The goal is a band gap of 1.43 eV, within 0.09 eV. The candidates are 13 crystals of two elements. We calculate them one after the other with PBEsol+D3(BJ), using GPAW. The structures used here come from an earlier relaxation with r2SCAN, which is another method. The mean atomic mass of each candidate is already known. It is listed below.

```
candidate	structure	mean atomic mass (u)
Ga2O3	C2/m	37.49
RbN3	P4/mmm	31.87
Cs2O	R-3m	93.94
SnO2	Fd-3m	50.24
ZnS	P6_3mc	48.72
HgS	P6_3mc	116.33
In2O3	C2/m	55.53
CdS	wurtzite	72.23
AuSn	CsCl type	157.84
CuSe	P6_3/mmc	71.26
InAg	R-3m	111.34
InS	Pnma	73.44
GaP	R-3m	50.35
```

We use a trend from earlier results. In crystals of two elements, a higher mean atomic mass usually comes with a smaller band gap.

1. The first candidate is InAg. The calculation gives 0.00 eV.
2. The value is below the target. So the next crystal should have a lower mean atomic mass. CuSe has 71.26 u, and it gives 0.00 eV.
3. This is too low. So we pick a crystal with a lower mean atomic mass: RbN3, with 31.87 u. It gives 3.84 eV.
4. A straight line through the last two results reaches the target at a mean atomic mass of about 56.59 u. The nearest remaining candidate is In2O3, with 55.53 u. We get 0.74 eV.
5. A linear estimate from the last two results gives a mean atomic mass of about 50.26 u. Among the crystals left, SnO2 is nearest, at 50.24 u. It gives 1.41 eV.

This matches the target of 1.43 eV. The search ends here.